For GaInP2 (R3m), the question was at which strain along [0001] under uniaxial stress its minimum direct gap would equal 0.42 eV, to within 0.01 eV. Runs with PW91 in GPAW were made to answer it. The calculations were restricted to the settings 0, +0.5, +1 and +1.5 %, and no other values were accessible.

The first run, at 0 %, gave 0.50 eV. At the outermost setting the value was too high. This left the settings on one side only, and of these +1 % was taken next. It gave 0.45 eV.

A straight line through the last two runs reached the target at about +1.60 %. The nearest available setting was +1.5 %, which gave 0.42 eV. With 0.42 eV at +1.5 %, the target was met, after three runs.